**Selection among crystals of space group Cm that contain selenium by mean nearest-neighbour distance**

Among 16 crystals of space group Cm that contain selenium, one with a mean nearest-neighbour distance of 2.63 Å to within 0.03 Å is sought. Candidates are calculated one after another, using PBEsol in VASP 6.6.1. The candidates and their known mean atomic mass are listed below.

```
candidate      mean atomic mass (u)
BiSbTe2Se                     133.0
Ge2Sb2Te4Se                   108.7
BiSb3Te4Se2                   124.3
Zn5CdSe3S3                     64.4
ZnIn2Te3Se                    108.1
Cd4TeSeS2                      90.0
Hg5Se2S3                      125.7
Cd5HgSe6                      103.0
Na2MgSnSe3S                    57.2
Cu2HgSiTeSeS2                  78.3
Cu4HgSe2S3                     70.9
SnPb2Te2Se                    144.5
GaCuHg2Se3S                   100.4
Hg5SeS4                       121.0
MgZn2CdSe4                     72.9
Cs6ZnSnSe6                    104.0
```

Earlier results for crystals of space group Cm that contain selenium show that those with a higher mean atomic mass mostly have a larger mean nearest-neighbour distance. This guides the choice of candidates.

1. The search begins with GaCuHg2Se3S, which gives 2.40 Å.
2. As the result lies below the target, BiSb3Te4Se2 is chosen next for its higher mean atomic mass of 124.3 u. It yields 2.95 Å.
3. The last two results, taken on a straight line, reach the target at a mean atomic mass of approximately 110.4 u. The candidate closest to this value is Ge2Sb2Te4Se (108.7 u), for which the result is 2.80 Å.
4. With the value too high, the next choice is Cd5HgSe6, whose mean atomic mass of 103.0 u is lower. The calculation gives 2.64 Å.

The value is within the tolerance of the target, so this is the crystal that was looked for, and four runs were needed.